## Selection from films with (11-20) faces by ionisation energy

Which of 9 films with (11-20) faces has an ionisation energy of 4.350 eV within 0.050 eV? To answer this, the ionisation energy was calculated candidate by candidate using r2SCAN in VASP.

Values of the band gap from earlier calculations are collected below for all candidates.

```
candidate         crystal structure             film  band gap (eV)
CsLuS2(11-20)                  R-3m            7.9 Å           2.88
CaBe2As2(11-20)               P-3m1            5.8 Å           1.12
Al2SbP(11-20)                   R3m            8.3 Å           1.22
SrAgAs(11-20)              P6_3/mmc            6.7 Å           0.15
SiC(11-20)                 wurtzite  9.2 Å, H-capped           3.25
Al2GaAs2P(11-20)               P3m1            7.9 Å           1.50
In5As4P(11-20)                  R3m            6.4 Å           0.78
B2PN(11-20)                     R3m            5.8 Å           1.47
KLuS2(11-20)                   R-3m            4.0 Å           3.46
```

Within films with (11-20) faces, earlier results link a larger band gap to a higher ionisation energy in most cases. The candidates were chosen on this basis.

The calculation for KLuS2(11-20), taken first, yields 5.593 eV.

To lower the result, a candidate with a smaller band gap was selected: CaBe2As2(11-20), with 1.12 eV. It gives 4.352 eV.

The result matches the target of 4.350 eV within the tolerance, so this is the crystal sought.